The question is at which pressure the lattice parameter a of ZrTaNb2N4 (R-3m) reaches 3.1712 Å, to within 0.0020 Å. We answer it by calculation with PET-OMat-S in UPET 0.3.1. We should keep in mind that runs can only be made at the following settings: 0, 4, 8 and 12 GPa.

At 0 GPa, the starting point, the result is 3.1961 Å.

The value so far is too high. Since pressure usually shortens the lattice parameters, the next setting should lie on the side this indicates, and so we take 8 GPa, which gives 3.1713 Å. The result is close enough to the target of 3.1712 Å, and no further runs are needed.